Which of the crystals that contain copper has the mean nearest-neighbour distance we need

This search covers 13 crystals that contain copper and looks for a mean nearest-neighbour distance of 2.50 Å within 0.03 Å, using PBE as implemented in VASP 6.6.1 for one candidate after another.

We have the mean atomic mass for all candidates in hand. Here it is.

\begin{tabular}{lrr}
\hline
candidate & structure & mean atomic mass (u) \\
\hline
Na2CuAgI4 & P-42m & 91 \\
Sc2Cu3Ru3C2 & Pmmm & 61 \\
EuCu & CsCl type & 108 \\
In3CuAu2PdSn & Pmm2 & 128 \\
ScCr2CuS4 & P4/mmm & 43 \\
Zn3CuO4 & P3m1 & 40 \\
CuAgCl2 & P4/mmm & 61 \\
ScCu2 & I4/mmm & 57 \\
K5CuS3 & P-62m & 39 \\
InCuAg & R3m & 95 \\
Al3CuTe2S3 & P-62m & 55 \\
MgCuO2 & Pm & 30 \\
ZnGaCu2 & P4/mmm & 66 \\
\hline
\end{tabular}

Earlier results for crystals that contain copper show that those with a higher mean atomic mass mostly have a larger mean nearest-neighbour distance. We use this to guide the choice among the candidates.

Our first calculation is for ScCu2: 2.69 Å. Above target, so we go to Zn3CuO4, whose mean atomic mass is lower at 40 u. Result: 1.99 Å. Drawing a straight line through the last two points, we expect the target near a mean atomic mass of 52 u. So we take Al3CuTe2S3 (55 u) and get 2.34 Å. This search ended without a match. Going by the results so far and the rule that guided the search, the crystal we want should have a mean atomic mass between 55 u and 57 u, but none of the candidates we have not yet tried falls in that range. The closest we came was Al3CuTe2S3, at 2.34 Å.